Solution: tuning the lattice parameter a of CaMnO3 (cubic perovskite) through the pressure

I search for the pressure at which the lattice parameter a of CaMnO3 (cubic perovskite) comes to 3.6850 Å, accepting a deviation of 0.0020 Å. Each run is an r2SCAN calculation in VASP. For the calculations, I am limited to 0, 2.5, 5 and 7.5 GPa.

I start at 5 GPa, which gives 3.6985 Å. 7.5 GPa is the next setting I try, because the value is too high and pressure usually shortens the lattice parameters. It yields 3.6852 Å. With this I have met the target of 3.6850 Å after two runs.